This section determines the pressure for which the mean nearest-neighbour distance of GaAlP2 (R3m) is 2.355 Å within 0.003 Å. All runs use PET-OMat-S in UPET 0.3.1. Runs are available at 0, 1.5, 3 and 6 GPa and at no intermediate or further settings.

A first run at 1.5 GPa results in 2.369 Å. So far the result is too high. From physics, pressure usually brings the atoms closer together. Accordingly, 6 GPa was run next, and it gave 2.331 Å. A linear estimate from the last two results gives about 3.2 GPa. The closest setting that can be used is 3 GPa, and it gives 2.355 Å. This is sufficiently close to the target of 2.355 Å, so the search ends after three runs.